**Which of the crystals of space group I-4m2 has the wanted band gap**

Among 11 crystals of space group I-4m2, I look for one with a band gap of 0.5 eV, within 0.1 eV, calculating one candidate at a time with optB88-vdW in CP2K 2026.2. These values use structures that I first relax with PBEsol. The table below lists the mean atomic mass of each candidate, which is already known.

| candidate | mean atomic mass (u) |
|---|---|
| InGeBiSe4 | 102 |
| Al2InP3 | 44 |
| B3PN2 | 15 |
| LaYV2O8 | 38 |
| ZrHfO4 | 56 |
| GaGeBiSe4 | 95 |
| ScInGeSe4 | 78 |
| Al5As2P3 | 38 |
| Al5Sb3As2 | 65 |
| LaTa2AgO7 | 66 |
| Ga5SbAs2P2 | 68 |

I let earlier results for crystals of space group I-4m2 guide the choice. In those, the band gap is mostly smaller where the mean atomic mass is higher. The first candidate is B3PN2, with a band gap of 1.5 eV. Since the result lies above the target, I pick LaYV2O8, whose mean atomic mass is higher at 38 u. It gives 2.9 eV. With LaYV2O8, the result gets worse instead of better, so the mean atomic mass does not settle everything. Since the result lies above the target, I pick ScInGeSe4, whose mean atomic mass is higher at 78 u. It gives 0.0 eV. A linear estimate places the target at a mean atomic mass near 71 u. Among the remaining crystals, Ga5SbAs2P2 with 68 u is closest. It gives 0.4 eV. This lies within the tolerance, so the search ends with this crystal after four runs.